The question was which of 9 crystals of the Cu3Au type had a minimum optical phonon frequency of 138.62 cm⁻¹, within 4.00 cm⁻¹. I calculated the minimum optical phonon frequency for one candidate at a time with vdW-DF-cx in SIESTA. I started from the volume per atom values that earlier calculations had produced for the candidates:

```
candidate,volume per atom (Å³)
LuIn3,23.5
YIn3,24.1
Cu3Pt,12.5
CaPb3,29.5
YPb3,28.3
Ni3Pt,11.8
NaPb3,29.3
LaIn3,26.5
MgIn3,24.6
```

Among crystals of the Cu3Au type, earlier results showed volume per atom and minimum optical phonon frequency mostly moving in opposite directions: a larger volume per atom usually meant a lower minimum optical phonon frequency. This guided the choice.

I started with YPb3, which gave 66.05 cm⁻¹. That was too low, so I took a crystal with a smaller volume per atom next: Cu3Pt, with a volume per atom of 12.5 Å³. It gave 140.76 cm⁻¹. The result was within the tolerance, so the search among the crystals ended here after two runs.